Which of 11 crystals that contain arsenic has a minimum optical phonon frequency of 135 cm⁻¹, within 4 cm⁻¹? We calculate the minimum optical phonon frequency with GFN1-xTB in tblite, one candidate at a time.

The table below lists the bulk modulus for each candidate, taken from earlier calculations.

```
candidate    structure  bulk modulus (GPa)
Ga2InAsP2        I-4m2               69.61
BAs           wurtzite              156.05
Al7As5P2           R3m               67.90
AlGa4InAs6          Cm               59.63
In3As2P         P6_3mc               57.85
In8AsP7             R3               66.66
Ga2In5As3P4        R3m               62.97
AlB5As2P4         P3m1              128.21
B3AsP2              Cm              158.90
In5AsP3N            Cm               61.89
AlGa2As2P        I-4m2               62.44
```

Earlier results for crystals that contain arsenic show that those with a higher bulk modulus mostly have a higher minimum optical phonon frequency. We use this to guide the choice.

The first candidate is In5AsP3N, and its minimum optical phonon frequency comes out as 29 cm⁻¹. Since we are below the target, we move to a higher bulk modulus and try B3AsP2, with a bulk modulus of 158.90 GPa. This gives 137 cm⁻¹. That is close enough to the target of 135 cm⁻¹, so the search ends with this crystal after two runs.